### Matching a wanted minimum direct gap within a set of crystals that contain tin

The search covered 11 crystals that contain tin, and the aim was a minimum direct gap of 0.70 eV, within 0.03 eV. The minimum direct gap was obtained for each candidate in turn with HSE06 in PySCF. Relaxation of the crystal structures had been carried out earlier, with r2SCAN.

The mean atomic mass of each candidate was already known and is listed in the following table.

| candidate | structure | mean atomic mass (u) |
|---|---|---|
| CdCu2SnTe4 | I-42m | 108.6 |
| Si3Sn | P-4m2 | 50.7 |
| SnPb3S4 | Cmmm | 108.6 |
| SnPb3Te4 | Cmmm | 156.3 |
| Si3Ge4Sn | Amm2 | 61.7 |
| Sn4Te2SeS | Pm | 105.1 |
| Si5GeSn2 | Cmm2 | 56.3 |
| CaSnO3 | cubic perovskite | 41.4 |
| Ge3SnTe4 | C2/m | 105.9 |
| SnPb2Se3 | P-3m1 | 128.3 |
| SiSnPb2As4 | I-4 | 107.6 |

The selection was guided by earlier results for crystals that contain tin, in which the minimum direct gap was mostly smaller where the mean atomic mass was higher.

For Si3Sn, the first candidate, the minimum direct gap was 1.07 eV. Too high a value led to Si3Ge4Sn, whose mean atomic mass of 61.7 u was higher. The calculation gave 0.69 eV. It was thus the crystal that had been looked for, with a result matching the target of 0.70 eV.